At which pressure does the mean nearest-neighbour distance of KMgF3 (cubic perovskite) reach 2.140 Å, within 0.004 Å? We answer this with PET-OMat-S calculations in UPET 0.3.1. No setting other than 0, 3, 6 and 9 GPa can be sampled.

Starting from 0 GPa, the calculation gives 2.194 Å. 3 GPa is chosen next because the value is too high and pressure usually brings the atoms closer together. This run gives 2.165 Å.

Linear estimation from the two latest runs gives about 5.6 GPa. The nearest available setting is 6 GPa, which returns 2.140 Å. After three runs, 6 GPa satisfies the target with a value of 2.140 Å.